## Matching a wanted Debye temperature among crystals that contain nitrogen

Among 13 crystals that contain nitrogen, we seek one whose Debye temperature is 313 K, within 20 K. Calculations with PET-OMAD-S+D3(BJ) in UPET 0.3.1 check the candidates one at a time. The mean atomic mass of every candidate is already known. The table lists it.

```
candidate   structure  mean atomic mass (u)
Sc2AlGaN4        P3m1                 30.33
AlGa2As2N       I-4m2                 55.05
YInB2N4           R3m                 35.17
In2BN3         Cmc2_1                 47.08
YSc2Al2N5          Cm                 30.28
Hf3Si3N8          P-6                 52.27
Y2ScGaN4          R3m                 43.56
Sc5GaIn2N8         Cm                 39.76
Hf5GeN8            Pm                 76.94
MgZn5Al4N8         C2                 31.73
InN          wurtzite                 64.41
Al2Ga4P5N          C2                 41.81
YScAl2N4         R-3m                 30.48
```

Among crystals that contain nitrogen, a higher mean atomic mass mostly goes with a lower Debye temperature, according to earlier results. The search uses this to pick the next candidate. In2BN3 comes first. It gives 547 K. Too high. InN has a higher mean atomic mass, namely 64.41 u, so it comes next. It gives 354 K. The result is above the target. We turn to a crystal with a higher mean atomic mass: Hf5GeN8, at 76.94 u. Its result is 321 K. So the search has found its crystal. It took three runs.